Picking out one of the crystals that contain tellurium by its volume per atom

Here we have 12 crystals that contain tellurium, and we want the one whose volume per atom is 22.91 Å³, within 0.30 Å³. We'll compute volume per atom candidate by candidate with Stillinger-Weber in LAMMPS 22 Jul 2025. We already have the mean atomic mass for every candidate, listed below.

| candidate | structure | mean atomic mass (u) |
|---|---|---|
| Zn3CdHg2Te6 | Cm | 123 |
| Zn4Te2SeS | Pm | 78 |
| Zn8Te5Se2S | Pm | 84 |
| Zn4TeSe2S | P1 | 72 |
| Cd3Te2Se | Imm2 | 112 |
| Zn3Te2S | Cm | 81 |
| ZnCd6Te6S | Cm | 110 |
| Zn2Cd2TeS3 | Pmm2 | 72 |
| Cd3Te2S | Imm2 | 104 |
| Zn3TeS2 | P3m1 | 65 |
| Zn5CdTe5Se | P3m1 | 96 |
| CdTe | P3_221 | 120 |

Earlier results for crystals that contain tellurium show that those with a higher mean atomic mass mostly have a larger volume per atom. We can use that to guide the choice. The first candidate is ZnCd6Te6S, which gives 31.70 Å³. Since the result is above the target, we pick Zn3TeS2 with its lower mean atomic mass of 65 u. That gives 22.89 Å³. That's within the tolerance of the target, so we have found our crystal.